Search for the share of S replaced by Se at which MoS2 (single layer) reaches a given lattice parameter a

Task: find the share of S replaced by Se at which the lattice parameter a of MoS2 (single layer) reaches 3.1905 Å, within 0.0070 Å. Each run calculates the lattice parameter a with SevenNet-l3i5 in SevenNet 0.13.0. Only the settings 0, 25, 50, 75 and 100 % are available for runs.

The first run, at 25 %, gives 3.2209 Å. The result lies above the target, and a single run gives no direction. The run at 75 % gives 3.2904 Å.

The linear estimate from the last two runs is about 3 %. The next run uses the nearest available setting, 0 %, and gives 3.1891 Å. That is close enough to 3.1905 Å, and no further runs are made.